At which strain along [1-100] under uniaxial stress does the density of W2MoN3 (P-6m2) reach 13.79 g/cm³, within 0.01 g/cm³? To answer this, calculations with PBE in CP2K are run at several settings. A run is possible at each of -3, -2, -1 and 0 %, and these are the only settings we can use.

A first calculation at 0 % returns 13.64 g/cm³. The result up to this point is too low. It is known that stretching a crystal usually lowers its density, so the setting has to be shifted accordingly, and with -1 % the calculation gives 13.71 g/cm³. From the last two points, a straight line hits the target at about -2.1 %. Running at -2 %, as close as the settings allow, yields 13.78 g/cm³. That is within the tolerance around the target of 13.79 g/cm³, which brings the search to an end.